Ba2NbBiO6 (P4/mmm): setting the density by pressure

The task is to find the pressure at which the density of Ba2NbBiO6 (P4/mmm) reaches 7.28 g/cm³, within 0.02 g/cm³. We answer this with PET-MAD-S 1.6 calculations in UPET. The available settings are 0, 1.5, 3, 4.5 and 6 GPa. Nothing in between can be computed.

At 1.5 GPa, our first calculation gives 7.20 g/cm³. It helps to remember that pressure raises the density. Our value is too low, so 3 GPa is the next setting on the right side, and it gives 7.29 g/cm³. The result lies within the tolerance, which completes the search. For the record, interpolation between runs gives about 2.83 GPa for exactly 7.28 g/cm³.